For CdTe (zinc blende), runs with PET-OMAD-S in UPET search for the pressure that brings the volume per atom to 32.13 Å³, within 0.10 Å³. Sampling is restricted to 0, 1, 2, 3 and 4 GPa, with nothing in between.

The search begins at 0 GPa, with a result of 34.27 Å³. So far the result is too high. Because pressure lowers the volume per atom, the search turns to 2 GPa. The run there gives 32.75 Å³. Following a straight line through the last two runs leads to about 2.8 GPa. At 3 GPa, nearest to that, the result is 32.14 Å³. The target of 32.13 Å³ is met within the tolerance, and the search is complete after three runs.